The question is which of 8 crystals that contain carbon reaches a density of 5.03 g/cm³ within 0.10 g/cm³. Each candidate gets its own PBEsol calculation in VASP. I already have the mean atomic mass for all candidates, as follows.

| candidate | structure | mean atomic mass (u) |
|---|---|---|
| CO2 | P6/mmm | 14.67 |
| SiC | CsCl type | 20.05 |
| GeCN2 | R-3m | 28.16 |
| Zn2C | antifluorite | 47.59 |
| C3N4 | P-43m | 13.15 |
| TiC | rock salt | 29.94 |
| CoC | zinc blende | 35.47 |
| Mg2C3 | C2/m | 16.93 |

I rely on a trend seen in earlier results for crystals that contain carbon: those with a higher mean atomic mass mostly have a higher density.

My first calculation is for GeCN2. The result is 3.61 g/cm³. To bring the value up I go to a higher mean atomic mass: CoC at 35.47 u gives 6.42 g/cm³. The last two results define a straight line that reaches the target at a mean atomic mass of about 31.85 u. Of the candidates not yet calculated, TiC (29.94 u) is closest, and its result is 5.02 g/cm³. The result is close enough to 5.03 g/cm³, which makes this the crystal I was after.